Goal: find the share of In replaced by Ga at which In2SeS (P-6m2) has a volume per atom of 22.345 Å³ (±0.200 Å³). All runs used LDA in CP2K 2026.2. Runs are only available at 0, 25, 50, 75 and 100 %.

A first run at 75 % gives 23.271 Å³.

Too high, but one run can't show which way to move. A second run at 100 %: 22.228 Å³.

Close enough to 22.345 Å³, so that ends the search after two runs.